Among 13 single layers, one with an ionisation energy of 7.4 eV (tolerance 0.1 eV) is sought. Each candidate is calculated in turn at the AM05 level in SIESTA.

Values of band gap for each candidate, from earlier calculations, are listed below.

```
candidate   band gap (eV)
CuSbBr4               0.5
TiCdCl6               2.0
Hg2MoO4               2.3
TiCdBr3Cl3            1.7
MgCl2                 6.3
GaBi2SbTe6            0.2
MoSe2                 1.6
NbSeI2                0.7
TiCdBrCl5             1.8
MgBr2                 5.1
GeS                   1.3
MgI2                  3.7
NaSbBr4               2.0
```

The selection uses a trend from earlier results for single layers: where the band gap is larger, the ionisation energy is mostly higher.

1. First run: NaSbBr4, with an ionisation energy of 6.6 eV.
2. Below target. Next is MgI2, with a larger band gap (3.7 eV). Result: 6.4 eV.
3. MgI2 moved the result away from the target. The band gap is evidently an incomplete guide, and the search continues. Since the value is below the target, MgBr2 is chosen next for its larger band gap of 5.1 eV. It yields 7.3 eV.

This meets the target of 7.4 eV, so the search ends with this crystal after three runs.